Search among sheets that contain aluminium for a given ionisation energy

I want to find which of the 9 sheets that contain aluminium reaches an ionisation energy of 5.362 eV, within 0.030 eV. To answer this I calculate one candidate at a time with LDA in GPAW. Structural relaxation was done separately, with PBEsol, before the calculations reported here.

The table below lists the band gap of each candidate from earlier calculations.

| candidate | band gap (eV) |
|---|---|
| AlBN2 | 4.1 |
| AlBP2 | 1.7 |
| AlBSb2 | 0.6 |
| Al2PN | 1.0 |
| AlP | 2.2 |
| Al4P3N | 1.1 |
| AlBAs2 | 1.4 |
| AlN | 3.6 |
| Al4PN3 | 1.7 |

I picked the candidate using earlier results for sheets that contain aluminium, where the ionisation energy is mostly higher when the band gap is larger.

First run: AlP, giving 5.458 eV.

The value lies above the target, which points to a smaller band gap. The next candidate is AlBP2, with 1.7 eV, and it yields 5.347 eV.

This crystal meets the criterion, so I stopped after two runs.